Goal: among 10 titanium vacancies, one with a defect formation energy of 5.215 eV, within 0.500 eV. The defect formation energy is calculated per candidate with PBE in Quantum ESPRESSO 7.5.

Known values of the outward shift of the neighbours from earlier calculations are given for all candidates in the table below.

```
candidate  crystal structure                                      defect  mean outward shift of neighbours (Å)
Ti                       hcp                Ti vacancy, cell of 35 atoms                                 -0.01
TiTa3C4                Pm-3m                Ti vacancy, cell of 31 atoms                                  0.06
TiMoC2                  R-3m                Ti vacancy, cell of 27 atoms                                  0.02
TiC                rock salt                Ti vacancy, cell of 31 atoms                                  0.06
BaTiO3                  Amm2                Ti vacancy, cell of 29 atoms                                  0.22
TiPtGe          half-Heusler                Ti vacancy, cell of 23 atoms                                  0.01
HfTiS4                     –         Ti vacancy, sheet, cell of 35 atoms                                  0.09
Ti2Zn                 I4/mmm                Ti vacancy, cell of 26 atoms                                 -0.06
BaSrTi2O6               P4mm  Ti vacancy (5-fold site), cell of 29 atoms                                  0.16
HfTiC2                  R-3m                Ti vacancy, cell of 27 atoms                                  0.10
```

Within titanium vacancies, earlier results show that the defect formation energy is mostly higher when the outward shift of the neighbours is larger. Candidates are chosen with this in mind. The first candidate is the Ti vacancy in BaSrTi2O6. Its defect formation energy comes out as 14.279 eV. The result exceeds the target. We pick a crystal with a smaller outward shift of the neighbours, the Ti vacancy in Ti at -0.01 Å, and obtain 2.100 eV. A straight line through the last two results puts the target at an outward shift of the neighbours of about 0.03 Å. Of those left, the Ti vacancy in TiMoC2 comes nearest (0.02 Å), and it gives 5.253 eV. The search ends with this crystal, which meets the target after three runs.